Density of CaHfCo5Ni5 (Cmm2) as a function of strain along [010] under uniaxial stress: locating a target value

For CaHfCo5Ni5 (Cmm2), the strain along [010] under uniaxial stress is sought at which the density equals 9.27 g/cm³ within 0.01 g/cm³. The search uses LDA as implemented in VASP. Runs may be carried out at -3.6, -2.4, -1.2 and 0 %, and at no other settings.

A first calculation at 0 % returns 9.15 g/cm³.

It is known that stretching a crystal usually lowers its density. With the present value too low, the search therefore moves to −1.2 %, which returns 9.18 g/cm³.

The step helped but fell short, and so −2.4 %, beyond it, is tried next. It gives 9.23 g/cm³.

A straight line through the last two runs reaches the target at about −3.4 %. The nearest available setting is −3.6 %, which gives 9.26 g/cm³.

The target is reached to within tolerance, and the search ends.